Using rSCAN in VASP 6.6.1, we look through 10 crystals of three elements one by one for a formation energy of -1.84 eV/atom, within 0.07 eV/atom. We already have the mean nearest-neighbour distances of all the candidates from earlier work:

<table>
<tr><th>candidate</th><th>mean nearest-neighbour distance (Å)</th></tr>
<tr><td>ScInO3 (R3c)</td><td>2.079</td></tr>
<tr><td>Al4As3P (Cm)</td><td>2.414</td></tr>
<tr><td>In4As3P (Amm2)</td><td>2.602</td></tr>
<tr><td>Ga2TeS (P4/mmm)</td><td>2.794</td></tr>
<tr><td>W3Mo2N5 (P-6m2)</td><td>2.167</td></tr>
<tr><td>SiCO4 (P2_1)</td><td>1.410</td></tr>
<tr><td>WMoN2 (P6_3/mmc)</td><td>2.164</td></tr>
<tr><td>BAsO4 (I-4)</td><td>1.505</td></tr>
<tr><td>Zn3HgS4 (P-4m2)</td><td>2.365</td></tr>
<tr><td>HfPdTe4 (P-3m1)</td><td>2.791</td></tr>
</table>

The choice is guided by earlier results for crystals of three elements, in which candidates with a larger mean nearest-neighbour distance mostly have a higher formation energy.

The search begins with HfPdTe4, giving -0.63 eV/atom. Since the value is too high, a crystal with a smaller mean nearest-neighbour distance comes next. That is WMoN2, at 2.164 Å, and it yields -0.42 eV/atom. Contrary to the rule of thumb, WMoN2 takes us further from the target. The mean nearest-neighbour distance evidently does not decide everything, and we carry on. Since the value is too high, a crystal with a smaller mean nearest-neighbour distance comes next. That is SiCO4, at 1.410 Å, and it yields -1.97 eV/atom. The last two results, taken on a straight line, reach the target at a mean nearest-neighbour distance of approximately 1.473 Å. The candidate closest to this value is BAsO4 (1.505 Å), for which the result is -1.86 eV/atom. This is the crystal we were looking for, so the search ends here.